### Searching among crystals of space group Pm for a given bulk modulus

This search looked for a crystal among 9 crystals of space group Pm with a bulk modulus of 17.3 GPa, within 2.0 GPa. The bulk modulus was computed one candidate at a time, with PET-OMat-S+D3(BJ) in UPET. The table below lists the volume per atom of each candidate, taken from earlier calculations.

```
candidate      volume per atom (Å³)
Ga3InSe4                     25.630
AlInSbAs                     28.625
MgCdHg2SeS3                  25.631
Mg2PbIBr5                    30.340
Zr2I3Br3                     33.569
Sr2Al3InS8                   23.505
ZrHfP2Cl2                    22.644
AlGa2BAs4                    20.365
CdCu4HgSi2Se8                22.166
```

Among crystals of space group Pm, a larger volume per atom had mostly come with a lower bulk modulus in earlier results, so this trend was followed when picking candidates. The first candidate was MgCdHg2SeS3, with a calculated bulk modulus of 54.6 GPa. This was too high, so a crystal with a larger volume per atom was chosen next: Zr2I3Br3, whose volume per atom was 33.569 Å³. It gave 15.1 GPa. This was too low, so a crystal with a smaller volume per atom was chosen next: Mg2PbIBr5, whose volume per atom was 30.340 Å³. It gave 17.6 GPa. This was the crystal that was being looked for, so the search ended.